One at a time, 17 crystals that contain germanium are calculated with PBE in Quantum ESPRESSO until one reaches a formation energy of −2.1419 eV/atom, within 0.1000 eV/atom. Earlier calculations give the mean nearest-neighbour distance of each candidate:

```
candidate,mean nearest-neighbour distance (Å)
GeC (wurtzite),1.9906
Ni3RuSi3Ge (Pm),2.3433
CsSrAl7Ge (P4mm),2.8387
ZrGe2SnO6 (P4/mmm),2.2069
Pt4Si3Ge (Pm),2.4437
Ge2Pb5C3 (Imm2),2.4098
Ni2SiGe (P4/mmm),2.5182
SiGeN2O (Cm),1.7217
Si3Ge3C2 (R3m),2.1233
Co4GeP (P-6m2),2.3146
Ni2SiGe (P2_1/m),2.3159
CdAu2Ru2Ge (P-6m2),2.6615
Zr3SiGe2O12 (P2),1.7784
AuPdGe2 (Pmn2_1),2.5863
GeSe (rock salt),2.8280
SiGeO4 (P-42_1m),1.8000
SiGeO4 (I-4),1.6547
```

In earlier results for crystals that contain germanium, those with a larger mean nearest-neighbour distance mostly have a higher formation energy. The choice of candidate follows this trend.

The search starts with ZrGe2SnO6, which gives −1.4912 eV/atom. Above the target. Next is GeC, whose mean nearest-neighbour distance is smaller at 1.9906 Å, giving 0.3790 eV/atom. The value of GeC went the wrong way, so the mean nearest-neighbour distance does not settle the result on its own. The search continues. A smaller mean nearest-neighbour distance should lower the result, so SiGeO4 (I-4) (1.6547 Å) follows and gives −2.1568 eV/atom. The search ends here. This crystal meets the target of −2.1419 eV/atom.